The question is which share of Se replaced by Te gives TiSe3 (P2_1/m) a mean nearest-neighbour distance of 2.74 Å, to within 0.02 Å. I answered it with r2SCAN+D3(BJ) calculations in GPAW 26.7.0. Runs are only available at 0, 33.3, 50, 83.3 and 100 %.

At 50 % the result is 2.61 Å.

Too low. With one point the direction is unclear, so a second run at 33.3 % gives 2.56 Å.

Drawing a straight line through the last two results gives about 93 %. At 100 %, the closest setting, the result is 2.80 Å.

A straight line through the last two runs reaches the target at about 83 %. The nearest available setting is 83.3 %, which gives 2.73 Å.

This is within the tolerance, and the search is done.